# The biaxial strain in the (11-20) plane required for a target mean nearest-neighbour distance in Al2GaSb2As (P3m1)

A series of PBE calculations with VASP was used to identify the biaxial strain in the (11-20) plane at which the mean nearest-neighbour distance of Al2GaSb2As (P3m1) comes to 2.5986 Å, within 0.0030 Å. Calculations are available only at the following settings: -2, -1, 0, +1 and +2 %.

An initial calculation at -1 % yields 2.5697 Å. Because stretching a crystal usually moves its atoms apart, a value that is too low indicates on which side the target lies. The next run was therefore made at 0 % and yielded 2.5869 Å.

A straight line through the last two runs reaches the target at about +0.7 %. The nearest available setting, +1 %, gives 2.5966 Å. The tolerance is thus satisfied, and the search terminates after three runs.